Targeting a given mean nearest-neighbour distance within crystals that contain zirconium

Which of 11 crystals that contain zirconium has a mean nearest-neighbour distance of 2.67 Å within 0.02 Å? To answer this, the mean nearest-neighbour distance was calculated candidate by candidate using MACE-MPA-0+D3(BJ) in MACE.

Each candidate is listed below with its mean atomic mass, which was available before the search.

```
candidate,mean atomic mass (u)
CsLaZrHfO6 (Amm2),64
ZrWN2O2 (C2/m),56
ZrSiO4 (Cmmm),31
ZrSi2N4 (P2_1/m),29
ZrTi2GeO8 (Cm),32
BaSrZr2O6 (Fm-3m),50
SrZr2PbO6 (P4/mmm),57
ZrTiI2N2 (Pmm2),70
Zr5HfSi2O16 (I-4m2),39
Sr2ZrHfO6 (I4/m),54
Zr3HfSe8 (P-4m2),90
```

Among crystals that contain zirconium, a higher mean atomic mass has mostly gone with a larger mean nearest-neighbour distance in earlier results, and the selection was made accordingly.

1. The first candidate is ZrWN2O2, with a mean nearest-neighbour distance of 1.98 Å.
2. This is below the target, so a crystal with a higher mean atomic mass was chosen next: Zr3HfSe8, whose mean atomic mass is 90 u. It gives 2.68 Å.

This crystal meets the criterion, and the search stops here.